We search 9 films with (100) faces for an ionisation energy of 6.01 eV, allowing 0.07 eV. One candidate at a time is calculated with r2SCAN in VASP. Previous calculations supply the band gap for all candidates. They are collected in the following table.

```
candidate       crystal structure    film  band gap (eV)
Ga3Sb2As(100)               I-4m2   4.2 Å          1.002
YClO(100)                  P4/nmm   7.7 Å          5.223
Au4IN(100)                  I-4m2   7.2 Å          0.950
CsAuO(100)                   Cmcm   5.8 Å          1.864
AlGa4Sb5(100)                Imm2   6.6 Å          0.258
CuBiSeO(100)               P4/nmm   7.8 Å          0.717
Al3Ga2Sb5(100)               Imm2   4.4 Å          1.537
MnSeO3(100)                  Pnma  12.0 Å          1.967
ThSO(100)                  P4/nmm   5.9 Å          2.901
```

For films with (100) faces, earlier results link band gap and ionisation energy: where the band gap is larger, the ionisation energy is mostly higher. This trend guides the choice. Starting with CsAuO(100), the ionisation energy comes out as 2.73 eV. This is too low, so the next candidate has a larger band gap: YClO(100), at 5.223 eV. It gives 7.04 eV. The result is too high. With a smaller band gap of 2.901 eV, ThSO(100) is next and gives 5.56 eV. The search ends without a match. From the results so far and the rule that guided the search, the wanted crystal should have a band gap between 2.901 eV and 5.223 eV. None of the untried candidates falls in that range. The closest result is that of ThSO(100), with 5.56 eV.